### CdS (wurtzite): solving for the thickness of a film with (11-20) faces at a wanted minimum direct gap

Calculations with PBE in PySCF were used to find the thickness of a film with (11-20) faces at which the minimum direct gap of CdS (wurtzite) is 1.723 eV, within 0.020 eV. All calculations use structures relaxed previously with PBEsol. Only 6.2, 8.3, 10.3 and 12.4 Å can be run, and nothing in between.

I began at 10.3 Å and got 1.831 eV.

The value is above target. To find the direction, a second run at 6.2 Å gives 2.149 eV.

That step went the wrong way, so next is 12.4 Å, on the other side: 1.734 eV.

The target was 1.723 eV, and this result is within the tolerance, which ends the search.

The full list of runs, in order of execution:

| thickness (Å) | minimum direct gap (eV) |
|---|---|
| 10.3 | 1.831 |
| 6.2 | 2.149 |
| 12.4 | 1.734 |